We search 12 crystals of space group P-3m1 for one with a Young's modulus of 119.8 GPa, within 10.0 GPa, computing candidates one by one with PET-OMat-S in UPET 0.3.1. The table below lists the mean nearest-neighbour distance for each candidate, as known from earlier calculations.

| candidate | mean nearest-neighbour distance (Å) |
|---|---|
| VCo2N3 | 2.018 |
| Lu2MgC2 | 2.457 |
| Fe2Co3Pt | 2.453 |
| LuSc2N3 | 2.291 |
| KEuPt2As2 | 2.765 |
| TaRuN2 | 2.169 |
| Ba3Mn4PbO12 | 2.124 |
| CrMo5N6 | 2.147 |
| HgPd2Se3 | 2.566 |
| CdNiSn2 | 2.686 |
| Mn3Al2Co6Sb | 2.455 |
| ScTiN2 | 2.176 |

Among crystals of space group P-3m1, a larger mean nearest-neighbour distance has mostly gone with a lower Young's modulus in earlier results, and the search uses this as a guide.

Starting from VCo2N3, the calculated Young's modulus is 208.5 GPa.

Too high. Moving to a larger mean nearest-neighbour distance, we try TaRuN2 (2.169 Å) and get 264.8 GPa.

Against expectation, TaRuN2 took the value away from the target. Clearly more than mean nearest-neighbour distance matters here, and the search goes on. With the result too high, we turn to Mn3Al2Co6Sb, which has a larger mean nearest-neighbour distance (2.455 Å). Result: 255.2 GPa.

Above target, so we choose a larger mean nearest-neighbour distance. CdNiSn2 (2.686 Å) gives 74.1 GPa.

The linear estimate from the last two results is a mean nearest-neighbour distance of about 2.628 Å. HgPd2Se3, with 2.566 Å, is nearest among those left and gives 41.8 GPa.

With HgPd2Se3, the value moved away from the target despite the rule of thumb. Since mean nearest-neighbour distance does not settle it alone, the search continues. Since the result falls short, the next pick has a smaller mean nearest-neighbour distance: Lu2MgC2 at 2.457 Å, yielding 122.1 GPa.

This crystal is the one sought, so the search ends after six runs.